Calculations with PBE in CP2K are used to find the strain along [0001] under uniaxial stress at which the volume per atom of ZrSiC2 (R3m) comes to 13.45 Å³, within 0.01 Å³. The choice of setting is confined to -0.8, 0, +0.8 and +1.6 %, as runs cannot be performed anywhere else.

A first run was made at 0 %, giving 13.40 Å³. It is known that stretching a crystal usually gives it more volume. As the current value is too low, +0.8 % is chosen for the next run, and a value of 13.45 Å³ is obtained. The result lies within the tolerance of the target, and no further runs are made. In total, two runs were required.